The question for SiO2 (P3_221) is which pressure puts its band gap at 6.850 eV, allowing 0.020 eV either way. We find out with r2SCAN calculations in the unnamed code. Only the settings 0, 1.5, 3 and 6 GPa were available for the calculations.

Our first run is at 0 GPa, and it comes out at 6.611 eV.

Our first run used the outermost setting there is, and the value it gave is too low. That leaves just one side to explore, so we move on to 3 GPa, which yields 6.854 eV.

The result is within the tolerance, so the search is complete after two runs in total.

If we interpolate between the runs, a value of exactly 6.850 eV would lie near 2.95 GPa.